**Searching crystals of space group Cm for a wanted formation energy**

Here we have 11 crystals of space group Cm, and we want the one whose formation energy is -0.774 eV/atom, give or take 0.020 eV/atom. The formation energy of each candidate gets calculated with PBE in Quantum ESPRESSO, one after the other.

We can write down the volume per atom for each candidate, since earlier calculations already give it:

```
candidate    volume per atom (Å³)
GaInN2                      13.74
Ta2NbCN2                    11.78
HfWN                        13.65
AlIn5As6                    28.49
Al3Ga2As3N2                 17.56
AlGa4P2N3                   14.80
Cr2WMoN4                     9.23
NaAgN2O4                    15.25
CuAgN2O4                    16.32
NaSiGeN3                    11.67
AlGa3Sb3P                   27.42
```

Earlier results for crystals of space group Cm show that those with a larger volume per atom mostly have a higher formation energy, so we use that to choose.

The search opens with AlGa3Sb3P, with a formation energy of -0.203 eV/atom. The value is too high. A crystal with a smaller volume per atom is taken next, HfWN (13.65 Å³), and gives -0.764 eV/atom. So the search is over, since this crystal is the one being looked for.